# Finding a crystal with a set band gap among crystals that contain antimony

Using revPBE in GPAW, we calculate the band gap of 12 crystals that contain antimony one by one until a value of 2.081 eV, within 0.080 eV, turns up.

For each candidate, the volume per atom from earlier calculations is listed here.

| candidate | structure | volume per atom (Å³) |
|---|---|---|
| Al3GaSb3As | R3m | 28.92 |
| InSb | CsCl type | 27.88 |
| B2SbAs | P3m1 | 16.32 |
| Al2SbAs | P3m1 | 27.22 |
| Li2TaSbO6 | R3 | 10.99 |
| Al3GaSbAs3 | R3m | 25.66 |
| InSb | wurtzite | 37.17 |
| InSb | zinc blende | 37.03 |
| CsHgSb | P6_3/mmc | 44.52 |
| AlInSbAs | R3m | 30.27 |
| AlSb | zinc blende | 30.61 |
| GaAlSb2 | R3m | 30.62 |

Earlier results for crystals that contain antimony show that those with a larger volume per atom mostly have a smaller band gap. We use this to guide the choice.

We start with Al3GaSb3As. Its band gap comes out as 0.339 eV. Because the result is too low, Li2TaSbO6 is calculated next. Its volume per atom of 10.99 Å³ is smaller, and it yields 2.972 eV. A linear estimate based on the last two results gives a volume per atom of about 17.06 Å³. The closest remaining candidate, B2SbAs with 16.32 Å³, gives 0.641 eV. The search comes up empty this time. Every result so far, together with the rule we followed, points to a volume per atom between 10.99 Å³ and 16.32 Å³ for the wanted crystal. Yet no untried candidate has a value in that window. Li2TaSbO6 came closest, with 2.972 eV.